This section locates the thickness of a film with (110) faces at which the calculated minimum direct gap of InP (zinc blende) equals 1.80 eV, within 0.04 eV. All runs use HSE06@PBE in GPAW 26.7.0. The structures used here were obtained from an earlier relaxation with PBEsol. Calculations are available only at 4.2, 8.3, 12.5 and 16.6 Å.

A first calculation at 16.6 Å returns 1.68 eV. The opening run at the edge of the range produced a value that is too low. With one side excluded, the search continues at 12.5 Å, which yields 1.78 eV. This lies within the tolerance, and the search ends after two runs.